This study identifies, by calculation, the pressure required for the transverse speed of sound of InP (zinc blende) to equal 2.51 km/s within 0.01 km/s. All runs use PBEsol as implemented in VASP 6.6.1. Runs are available exclusively at 0, 2, 4 and 6 GPa, and no intermediate settings were examined.

The search begins at 6 GPa, where the value is 2.46 km/s. The starting setting lay at the end of the available range and produced a value that was too low. Only settings on one side are thus admissible, and 2 GPa, tested next, gives 2.56 km/s. A linear estimate based on the last two runs places the target near 4.0 GPa. The closest setting available is 4 GPa, which yields 2.51 km/s. The result agrees with 2.51 km/s to within the tolerance, so the search ends here, after three runs in total.